Minimum direct gap among crystals that contain zinc

Goal: a minimum direct gap of 1.42 eV, within 0.10 eV. Candidates: 9 crystals that contain zinc. Method: HSE06@PBE in GPAW 26.7.0, one candidate per run. Relaxation of the structures was done earlier, with PBEsol. Known values of the mean atomic mass for all candidates:

```
candidate  structure  mean atomic mass (u)
Zn3HgS4           Cm                 65.62
Mg2ZnO3         Pmmm                 27.00
MgZnTl2H6      Fm-3m                 50.45
Ba2ZnMoO6      Fm-3m                 53.20
Mg3ZnSeS3       Pmm2                 39.18
ZnHgSeS          R3m                 94.25
Zn3BeO4         P3m1                 33.64
Zn2SnS3         P3m1                 57.61
MgZn3Te4       I-42m                 91.36
```

Among crystals that contain zinc, earlier results link mean atomic mass and minimum direct gap. A higher mean atomic mass mostly means a smaller minimum direct gap. We pick candidates on that basis.

1. Start with Ba2ZnMoO6. The result is 4.18 eV.
2. Above the target. The next candidate, ZnHgSeS, has a higher mean atomic mass of 94.25 u. It gives 1.21 eV.
3. Draw a straight line through the last two results. It meets the target at a mean atomic mass of about 91.35 u. So we try MgZn3Te4, whose mean atomic mass is 91.36 u. It gives 2.33 eV.

Result: no crystal found. The runs so far and the search rule place the mean atomic mass between 91.36 u and 94.25 u. No untried candidate lies in that range. The closest value came from ZnHgSeS, with 1.21 eV.